For La2AlFeO6 (I4/m) we ask which biaxial strain in the (110) plane gives a density of 6.20 g/cm³ within 0.02 g/cm³. The answer comes from a series of MACE-MPA-0 calculations carried out in MACE. Only -3, -1.5, 0, +1.5 and +3 % can be chosen as settings for a run.

Our first calculation is at 0 %. It gives 6.42 g/cm³. The current value is too high, and since stretching a crystal usually lowers its density, we choose +3 % for the next run. It yields 6.21 g/cm³. With this, we are within the tolerance of the target, and no further runs are needed.